## Finding the share of Se replaced by S that gives MgZn2CdSe4 (Cm) a prescribed mean nearest-neighbour distance

At what share of Se replaced by S does the mean nearest-neighbour distance of MgZn2CdSe4 (Cm) come to 2.40 Å? A result within 0.01 Å is accepted, and each run is made with PBEsol in VASP 6.6.1. The settings at which a calculation may be performed are restricted to 0, 25, 50, 75 and 100 %.

A first run is made at 0 %, and a value of 2.48 Å is obtained. The first run is made at an extreme setting and yields a value that is too high. The remaining settings all lie on one side of it, so 50 % is chosen next. The result is 2.40 Å. Since this lies within the tolerance, no further run is needed.